This workflow searches 13 crystals of three elements for an effective hole mass of 0.82 mₑ, accepting results within 0.04 mₑ. Each candidate is calculated in turn with PBE+D3(BJ) in VASP.

For reference, the table below lists the band gap of every candidate, taken from earlier calculations.

\begin{tabular}{lrr}
\hline
candidate & structure & band gap (eV) \\
\hline
Ca4BiI5 & I4/mmm & 1.7 \\
Bi2Te2S & R3m & 0.6 \\
Sn3Se4S2 & P3m1 & 0.6 \\
Al4SeS3 & P3m1 & 1.3 \\
Bi4S3O3 & C2 & 0.6 \\
HfSn2S6 & P-3m1 & 1.0 \\
Zr5SeS9 & P3m1 & 0.3 \\
Ag2SO4 & Fddd & 1.2 \\
Hf2SnS6 & C2/m & 0.7 \\
MgZnO2 & P-4m2 & 2.0 \\
Cd3Br2Cl4 & P-1 & 3.0 \\
HgSbS3 & P-1 & 0.8 \\
VOF3 & P2\_1/c & 3.3 \\
\hline
\end{tabular}

The choice of candidate is guided by earlier results for crystals of three elements: in these, the band gap and effective hole mass mostly rise together, so a larger band gap points to a larger effective hole mass.

For the first candidate, Hf2SnS6, the result is 0.65 mₑ. The result lies below the target. We therefore move to a larger band gap and try HfSn2S6 (1.0 eV), which gives 0.85 mₑ. With this result inside the tolerance, the crystal sought has been found.